The question here is the pressure at which BaZrN2 (P4/nmm) attains a density of 6.714 g/cm³, within 0.040 g/cm³, and it is answered by calculations with PBEsol in the unnamed plane-wave code. Runs could be performed at 0, 4, 8, 12 and 16 GPa and at no other settings.

A first calculation at 0 GPa gives 5.986 g/cm³.

Here the value was too low, and pressure raises the density. The next setting chosen on that basis was 8 GPa, giving 6.386 g/cm³.

By a linear estimate from the last two runs, the target lies at about 14.6 GPa. At 16 GPa, the nearest setting available, the value is 6.728 g/cm³.

Since this is within the tolerance of the target value, the search was complete after three runs.